# Finding the biaxial strain in the (010) plane at which ZnSiO3 (Imm2) reaches a wanted minimum direct gap

We look for the biaxial strain in the (010) plane at which ZnSiO3 (Imm2) has a minimum direct gap of 2.370 eV (to within 0.010 eV), using PBEsol in VASP 6.6.1. Runs can be performed at -2, -1, 0, +1 and +2 %, but not at any intermediate setting.

The first calculation, at 0 %, yields 2.506 eV. The value is above the target. A second run at +1 % is needed to find the direction, and gives 2.441 eV. Drawing a straight line through the latest two points puts the target near +2.1 %. At +2 %, the closest setting, the result is 2.369 eV. That result meets the target of 2.370 eV within the tolerance, and we stop after three runs.